# A search among films that contain magnesium for a given ionisation energy

Which of 14 films that contain magnesium has an ionisation energy of 7.332 eV, to within 0.080 eV? To answer this, candidates are calculated one after another with HSE06@PBE, using GPAW 26.7.0. The geometries were not relaxed in the present calculations. They had been relaxed earlier with PBE. For each candidate, the band gap has been determined in earlier calculations. These values are as follows.

```
candidate             crystal structure    film  band gap (eV)
MgSn2O3(010)                     P2_1/m   8.0 Å            2.4
MgGeN2(100)                      Pna2_1   8.3 Å            2.5
Mg2PCl(11-20)                      P3m1   5.9 Å            1.9
Mg4ZnS5(100)                       C2/m  15.9 Å            2.3
MgCdTe2(11-20)                      R3m   9.3 Å            2.5
Mg3Se2S(11-20)                     P3m1   8.3 Å            3.8
MgHgS2(11-20)                       R3m   8.3 Å            2.6
Mg2SeS(11-20)                       R3m   8.3 Å            3.8
Mg3ZnO4(100)                     I4/mmm   4.3 Å            3.9
MgCd2SeS2(11-20)                   P3m1   6.3 Å            2.9
MgS(10-10)                       P6_3mc   7.0 Å            3.8
MgGeO3(001)                        C2/c   7.7 Å            3.5
Mg2Zn3SnSe3S3(10-10)               P31m  12.1 Å            2.2
MgZn3O4(11-20)                     P3m1   8.2 Å            3.4
```

Earlier results for films that contain magnesium show that those with a larger band gap mostly have a higher ionisation energy, and this guides the choice of candidates.

The first candidate is MgCd2SeS2(11-20), whose ionisation energy comes out as 6.633 eV. Since the value falls short of the target, the next candidate was chosen with a larger band gap. This is MgGeO3(001), at 3.5 eV, and the result was 7.802 eV. A straight line through the last two results places the target at a band gap of about 3.3 eV. Of the remaining candidates, MgZn3O4(11-20) comes nearest, at 3.4 eV, and it gave 7.340 eV. This crystal is therefore the one sought, and the search is concluded after three runs.